## Dependence of the work function of TaN (WC type) on thickness of a film with (11-20) faces

A target work function of 4.426 eV for TaN (WC type), within 0.003 eV, is approached by varying the thickness of a film with (11-20) faces, with each run computed using PBE in VASP. The search was confined to the discrete settings 4.4, 7.4, 10.3 and 13.3 Å.

An initial run at 7.4 Å yields 4.417 eV. This falls short of the target, and with only one run available the direction of change is unknown. A run at 4.4 Å gives 4.165 eV. Since the previous step increased the deviation, a run on the opposite side, at 10.3 Å, is performed and gives 4.427 eV. The result falls within the tolerance, and the search was terminated at this point.